Finding the strain along [1-100] under uniaxial stress at which Al2GaAs3 (P3m1) has a given uniaxial stress

The task is to find the strain along [1-100] under uniaxial stress at which Al2GaAs3 (P3m1) has a uniaxial stress of 1.22 GPa. A deviation of 0.10 GPa is allowed. Each run is a calculation with GFN1-xTB, done in tblite. Calculations are available only at -1.6, -0.8, +0.8 and +1.6 %.

At -1.6 %, the first calculation gives -1.25 GPa. The value so far is too low. We know that more stretching needs more tensile stress. So the next setting is -0.8 %, on the side this points to. It gives -0.63 GPa. A straight line through the last two runs reaches the target at about +1.59 %. The nearest setting available is +1.6 %. It gives 1.25 GPa. This is within the tolerance, so the search ends.